**Search among crystals that contain zirconium for a crystal with a prescribed refractive index**

The aim was to identify, among 9 crystals that contain zirconium, a crystal whose refractive index is 2.309 to within 0.010, with each candidate calculated in turn by r2SCAN in the unnamed plane-wave code. From earlier calculations, the minimum direct gap is available for all candidates. These values are listed below.

\begin{tabular}{lrr}
\hline
candidate & structure & minimum direct gap (eV) \\
\hline
ZrSiO4 & P2\_1/c & 3.3 \\
ZrSiC2 & R3m & 1.3 \\
ThZr2O6 & C2/m & 5.2 \\
Cs2ZrCl6 & Fm-3m & 4.1 \\
ZrHf3O8 & P-42m & 5.1 \\
Zr2HfTiO8 & I-42m & 4.1 \\
ZrHfO4 & I-4m2 & 4.9 \\
ZrHf3O8 & I-42m & 5.1 \\
ZrSnO3 & R3m & 3.2 \\
\hline
\end{tabular}

For crystals that contain zirconium, earlier results indicate that the refractive index is mostly lower where the minimum direct gap is larger. We use this to guide the choice. For the first candidate, ZrHfO4, the calculation gives 1.999. Since the result falls short of the target, we moved to a smaller minimum direct gap and calculated Zr2HfTiO8 (4.1 eV), obtaining 2.271. With the result below the target, we turned to ZrSiO4, whose minimum direct gap of 3.3 eV is smaller, and found 2.081. For ZrSiO4, the result moved away from the target rather than toward it, indicating that more than the minimum direct gap is at play. Being too low, this led us to a candidate with a smaller minimum direct gap, namely ZrSnO3 (3.2 eV), for which the calculation gives 2.309. With this result, the search has found the crystal it was looking for, after four runs.